# Adjusting strain along [110] under uniaxial stress to reach a target mean nearest-neighbour distance in Si3Sn (P-4m2)

For Si3Sn (P-4m2), the strain along [110] under uniaxial stress is varied until the mean nearest-neighbour distance comes to 2.4566 Å within 0.0005 Å, with each run calculated by PBE in VASP. We can run the calculations at 0, +0.75, +1.5 and +2.25 %, and at no other settings.

Starting at 0 %, the calculation gives 2.4539 Å. The value so far is too low. Because stretching a crystal usually moves its atoms apart, the next run uses +1.5 %, which gives 2.4599 Å. From the last two runs, a straight line puts the target at about +0.67 %. Closest to that is +0.75 %, with a result of 2.4568 Å. This lies within the tolerance, so the search ends here.